# Search among crystals that contain gallium for a target Fermi velocity

Which of 10 crystals that contain gallium has a Fermi velocity of 9.326 ×10⁵ m/s, within 0.400 ×10⁵ m/s? To answer this, we calculated the Fermi velocity of the candidates one at a time, with PBE in FLEUR. Structural relaxation had already been carried out with LDA before these values were calculated.

The table below gives the mean atomic mass of each candidate, which was known before the search began.

```
candidate    structure  mean atomic mass (u)
TiNbGa2           Pmmm                    70
MnCrGa2        Heusler                    62
Ga2SbP              Cm                    73
GaSi             I-4m2                    49
GaInAsN           P3m1                    68
GaSi         CsCl type                    49
GaSi         NiAs type                    49
GaSi         rock salt                    49
GaSi       zinc blende                    49
Ce3Ga       Cu3Au type                   123
```

Earlier results for crystals that contain gallium show that those with a higher mean atomic mass mostly have a lower Fermi velocity, and this was used to guide the choice of candidates. We began with GaSi (CsCl type) and obtained a Fermi velocity of 14.641 ×10⁵ m/s. The result was too high. We therefore chose a candidate with a higher mean atomic mass, Ga2SbP with 73 u, and obtained 9.173 ×10⁵ m/s. This is the crystal that was sought, so the search ended here after two runs.